Among 9 crystals of space group Amm2 that contain oxygen, the one with an effective hole mass of 0.68 mₑ is to be found, to within 0.04 mₑ. The candidates are calculated one at a time in GPAW with r2SCAN. From earlier calculations, the minimum direct gap is already available for every candidate. These values are shown below.

```
candidate  minimum direct gap (eV)
NbPb2BiO6                     2.16
BaZr2PbO6                     4.35
KYHf2O6                       4.99
HfTiSn2O6                     2.22
SrCaTi2O6                     2.87
Sr2HfTiO6                     3.31
TiGeO3                        2.53
VIn2PO8                       3.74
BaCaTi2O6                     2.81
```

In earlier results for crystals of space group Amm2 that contain oxygen, crystals with a larger minimum direct gap mostly showed a larger effective hole mass. Candidates are therefore picked with this trend in mind. The first candidate is SrCaTi2O6, for which an effective hole mass of 1.24 mₑ is obtained. The value is too high. The next candidate is therefore NbPb2BiO6, whose minimum direct gap of 2.16 eV is smaller, and 0.65 mₑ is found for it. This result lies within the tolerance, and the search among the crystals is stopped here after two runs.